To find the strain along [0001] under uniaxial stress for which the volume per atom of ScInN2 (P-3m1) is 12.038 Å³ (within 0.020 Å³), I ran a series of PET-MAD-S 1.6 calculations in UPET. Only -2.4, -1.2, 0, +1.2 and +2.4 % can be used as settings.

I started at -2.4 %, which gives 11.739 Å³. I found the value to be too low. As stretching a crystal usually gives it more volume, the next setting to try was 0 %, and it gave 11.906 Å³. A linear estimate from the last two points gives about +1.9 %, so I chose the nearest available setting, +2.4 %. This yields 12.093 Å³. Drawing a straight line through the two most recent results puts the target at roughly +1.7 %. The nearest setting I can use is +1.2 %. It gives 11.999 Å³. I could not find a setting within the tolerance. The target of 12.038 Å³ falls between the results for the adjacent settings +1.2 % and +2.4 %. The nearest result is that of +1.2 %, 11.999 Å³. Linear interpolation between the two gives an estimate of about +1.7 % for the target.